### Share of Si replaced by Ge and the mean nearest-neighbour distance of CoNi2Si6 (Immm)

For CoNi2Si6 (Immm), the question was at which share of Si replaced by Ge its mean nearest-neighbour distance would equal 2.4274 Å, within 0.0070 Å. It was answered with MACE-MPA-0 calculations run in MACE 0.3.16. The settings open to the runs were limited to 0, 33.3, 50, 83.3 and 100 %.

The first run, at 0 %, gave 2.3255 Å. Starting from an extreme setting gave a value that was too low. With every remaining setting on one side, 33.3 % was tried next, and the result was 2.3571 Å. This moved toward the target without reaching it, so the search continued in the same direction to 50 %, which gave 2.3986 Å.

The direction was right, but the target was not yet reached, so 83.3 % came next and gave 2.4290 Å. That value was close enough to 2.4274 Å, and the search stopped there, having taken four runs. Exactly 2.4274 Å would have been reached at about 81.5 %, interpolating between the runs.

Every run mentioned above appears in the table below, in the order it was made.

| share replaced (%) | mean nearest-neighbour distance (Å) |
|---|---|
| 0 | 2.3255 |
| 33.3 | 2.3571 |
| 50 | 2.3986 |
| 83.3 | 2.4290 |